Our question: at what biaxial strain in the (001) plane does the density of ZnS (zinc blende) reach 4.042 g/cm³, within 0.007 g/cm³? We answer it with PBE+D3 calculations in CP2K 2026.2. Keep in mind that we cannot pick any setting we like. Runs exist for -1.5, 0, +1.5 and +3 % and nothing else.

The first run is at -1.5 %. It gives 4.176 g/cm³.

We are too high at the moment. Recall that stretching a crystal usually lowers its density. This points us to 0 %, which gives 4.125 g/cm³.

From a straight line through the last two results, we expect the target near +2.4 %. The nearest setting on offer is +3 %. There we get 4.041 g/cm³.

This is within the tolerance, and the search ends. In total we made three runs.